In this exercise we look for the biaxial strain in the (001) plane at which MgF2 (rutile) has a density of 3.268 g/cm³, within 0.004 g/cm³. The calculations are done with PET-MAD-S 1.6+D3(BJ) in UPET. Only the settings -1, -0.5, 0, +0.5 and +1 % are open to calculation, so the search proceeds over this list alone.

Our first run is made at 0 %, and it gives 3.225 g/cm³.

So far the value is too low. Since stretching a crystal usually lowers its density, the next setting should lie on the side that corrects this, and we therefore try -0.5 %, which gives 3.247 g/cm³.

The straight line through the two latest runs meets the target at about -0.98 %. Taking the nearest available setting, -1 %, we find 3.268 g/cm³.

The result lies within the tolerance, and the search for 3.268 g/cm³ is complete after three runs.

To close the exercise, the table below summarizes each run in the sequence in which it was made.

```
strain (%)  density (g/cm³)
0                     3.225
-0.5                  3.247
-1                    3.268
```